Selection by minimum direct gap within crystals of space group Pm

A search was undertaken among 15 crystals of space group Pm for a minimum direct gap of 2.0 eV, within 0.1 eV. Candidates are treated individually, with r2SCAN+rVV10 in VASP. The geometries were not relaxed in the present calculations. They had been relaxed earlier with rev-vdW-DF2.

For all candidates the mean atomic mass is available in advance. The values are as follows.

```
candidate	mean atomic mass (u)
Ge2BiSb3Te8	124.31
Ge2Bi3SbTe8	136.77
PtSnSe3S	97.13
Sn4TeSe2S	99.06
AlB5Sb6	67.63
GeSnPb2S4	91.75
MgSnO2	43.75
W2Mo2Te5S3	107.81
Ge8Se7S	72.87
Ge3SnTeSe3	87.64
Ge3SnS4	58.10
ZrPtSe3S	92.55
SnPb3Te2Se2	144.18
SnPb3O4	100.54
WMoSeS3	75.82
```

For crystals of space group Pm, a higher mean atomic mass has mostly been accompanied by a smaller minimum direct gap in earlier results. This relation is used to direct the search.

The first candidate is Ge3SnTeSe3, whose minimum direct gap comes out as 0.8 eV. The last result is too low, so a crystal with a lower mean atomic mass was taken next: MgSnO2, with a mean atomic mass of 43.75 u. It gave 2.0 eV. This crystal is therefore the one sought, and the search is concluded after two runs.